Here we're looking for the share of N replaced by C that gives ScAl2Ga3N6 (Cm) a maximum gap near the Fermi level of 2.85 eV, within 0.06 eV. The calculations are done with LDA in SIESTA. The atomic positions and cells were relaxed with r2SCAN first. The runs are limited to 0, 5.56, 8.33 and 16.67 %, with nothing in between.

Our first run is at 5.56 %, and it comes out at 2.04 eV. The value is below the target, but one run doesn't tell us which way to move. At 16.67 % we get 1.69 eV. We moved away from the target there, so next we go to 0 %, on the opposite side, which gives 2.83 eV. This is close enough to 2.85 eV, within the tolerance, so the search is done after three runs.